### Finding a target volume per atom among crystals that contain iodine

The goal is a crystal with a volume per atom of 27.1 Å³. A deviation of up to 1.0 Å³ is accepted. There are 16 crystals that contain iodine to choose from. We calculate them one by one with PBEsol in VASP.

The mean atomic mass of each candidate is already known. The table lists it.

\begin{tabular}{lrr}
\hline
candidate & structure & mean atomic mass (u) \\
\hline
CsRbTeI6 & F-43m & 123.0 \\
K2LuAgI6 & Fm-3m & 112.2 \\
ZnCdAsI & R3m & 94.9 \\
KNa3I4 & Pm-3m & 77.0 \\
BaFe2P2I2 & Immm & 80.7 \\
Cs2Pb2IBr2Cl3 & Fmmm & 107.3 \\
Ba2C2S2IN2Cl & Pm & 55.3 \\
KPtS6I & P312 & 61.5 \\
BaZnAsI & Pmm2 & 101.1 \\
AlI & NiAs type & 76.9 \\
K2TeI3Br3 & R3m & 91.8 \\
Cs2Ge2I3Br3 & Cm & 103.1 \\
AlI3O9 & P6\_3 & 42.4 \\
KMgNiIO6 & P312 & 34.5 \\
MnCd3As2I2 & P3m1 & 99.5 \\
RbAu3PI & P3m1 & 139.0 \\
\hline
\end{tabular}

Among crystals that contain iodine, earlier results link a higher mean atomic mass to a larger volume per atom in most cases. This guides the search.

1. The first candidate is KMgNiIO6. Its volume per atom comes out at 15.0 Å³.
2. The value falls short of the target. A higher mean atomic mass is called for. AlI has 76.9 u and gives 31.8 Å³.
3. A linear estimate from the last two results points to a mean atomic mass near 65.0 u. The closest remaining candidate is KPtS6I (61.5 u). Its result is 26.9 Å³.

The crystal matches the target within the tolerance. The search ends.